Which of 13 crystals of space group P4/mmm has a shear modulus of 78.57 GPa, within 5.00 GPa? We calculate the shear modulus with SevenNet-0 in SevenNet, one candidate at a time. From earlier calculations, the candidates have the following values of volume per atom.

| candidate | volume per atom (Å³) |
|---|---|
| Mg6Cd2CN | 17.5 |
| HfGeSO2 | 16.7 |
| ZnCuO2 | 9.8 |
| Cs2SnPbF6 | 22.9 |
| Mg6ZnSn | 21.6 |
| AlCo2W | 12.6 |
| CaCuO2 | 12.0 |
| SrCaF4 | 15.4 |
| ZrTaC2 | 12.1 |
| Al2PdRu | 14.0 |
| ScAlN2 | 10.1 |
| AlNi6Ru | 11.4 |
| NbCo2Pt | 13.6 |

Earlier results for crystals of space group P4/mmm show that those with a larger volume per atom mostly have a lower shear modulus. We use this to guide the choice of the next candidate.

A first calculation for Mg6Cd2CN gives 26.41 GPa. Since the result is below the target, we look for a smaller volume per atom. AlCo2W, at 12.6 Å³, gives 51.55 GPa. The value falls short of the target, so we go to a smaller volume per atom. For ScAlN2 (volume per atom 10.1 Å³), the result is 141.89 GPa. Drawing a straight line through the previous two points, the target should be near a volume per atom of 11.9 Å³. The nearest remaining candidate is CaCuO2, at 12.0 Å³, which gives 58.06 GPa. The linear estimate from the last two results is a volume per atom of about 11.5 Å³. The closest remaining candidate is AlNi6Ru, with 11.4 Å³, and it yields 72.92 GPa. The search ends without finding the crystal. As the rule guiding the search and the results so far suggest, its volume per atom should be between 10.1 Å³ and 11.4 Å³. No candidate that has not yet been tried lies in this interval. Of the crystals computed, AlNi6Ru gave the closest value, 72.92 GPa.